Which pressure gives AlCuAg (Imm2) a volume per atom of 13.99 Å³, within 0.03 Å³? Runs with PBEsol in VASP are used to find it. Runs are available only at 0, 1.5, 3 and 6 GPa.

Starting at 0 GPa, the calculation gives 14.13 Å³. The last result was too high. The next setting was chosen on the side indicated by a known effect. That effect is that pressure lowers the volume per atom. With 1.5 GPa, the value is 13.97 Å³.

This value lies close enough to the target of 13.99 Å³. The search is complete. By interpolation, the setting for exactly 13.99 Å³ is about 1.31 GPa.